Among 11 crystals that contain titanium, the workflow searches for one with a density of 5.511 g/cm³ within 0.100 g/cm³. The density is obtained from PBE calculations in GPAW 26.7.0, one candidate at a time.

The following table gives the mean atomic mass of every candidate, which is known in advance.

```
candidate,structure,mean atomic mass (u)
Ti3Mn,Cmmm,50
TiGe,P6_3/mmc,60
KLaTi2O6,Amm2,37
HfTi2GeO8,Cm,40
TiSb,NiAs type,85
TiCoGe,P-62m,60
CaTi2PbO6,P4mm,44
ZrTiSn2O6,P4mm,47
HfTiO4,R-3m,48
SrCaTi2O6,Fm-3m,32
TiSi3O8,P2/m,22
```

Previous results for crystals that contain titanium point to a common trend, in which candidates with a higher mean atomic mass mostly have a higher density. This trend is used to pick the next candidate.

The first candidate is HfTiO4, with a calculated density of 7.844 g/cm³.

The last result exceeds the target, so TiSi3O8 is calculated next, with a lower mean atomic mass of 22 u. It gives 4.108 g/cm³.

By a straight line through the two latest results, the target lies near a mean atomic mass of 32 u. So next is SrCaTi2O6, at 32 u: 4.417 g/cm³.

The result is below the target. The search therefore moves to a crystal with a higher mean atomic mass, CaTi2PbO6 (44 u), which gives 5.448 g/cm³.

That meets the target of 5.511 g/cm³ within the tolerance, and the search stops after four runs.